Using VASP 6.6.1 at the PBEsol level, we search for the thickness of a film with (11-20) faces at which Mg3ZnS4 (P-6m2) attains a minimum direct gap of 2.10 eV, to within 0.03 eV. Runs are available exclusively at 4.2, 6.3, 8.4 and 10.6 Å, and no intermediate settings were examined.

At 6.3 Å, the first run returns 2.26 eV.
The value is too high. Since one run alone does not show which way to proceed, a further run is made at 4.2 Å, which yields 2.65 eV.
As the last step went the wrong way, a run on the other side, at 10.6 Å, is made. This yields 2.09 eV.
This value meets the target within the tolerance, and no further calculations are required.